In this example, the question is at which biaxial strain in the (0001) plane the band gap of GeTe (R3m) reaches 0.660 eV, within 0.008 eV. To answer it, we run calculations with r2SCAN in GPAW. Keep in mind that runs can only be done at the following settings: -0.75, 0, +0.75 and +1.5 %.

The first calculation, at 0 %, gives 0.565 eV.

This value is below the target, and one point alone does not show the direction to move. A second run at −0.75 % gives 0.506 eV.

Next, we draw a straight line through the last two points. It meets the target near +1.21 %, so we run at +1.5 %, the closest setting, and get 0.665 eV.

Since this lies within the tolerance, no further runs are needed.

All of the runs discussed so far are collected in the following table, from first to last.

\begin{tabular}{lr}
\hline
strain (\%) & band gap (eV) \\
\hline
0 & 0.565 \\
-0.75 & 0.506 \\
1.5 & 0.665 \\
\hline
\end{tabular}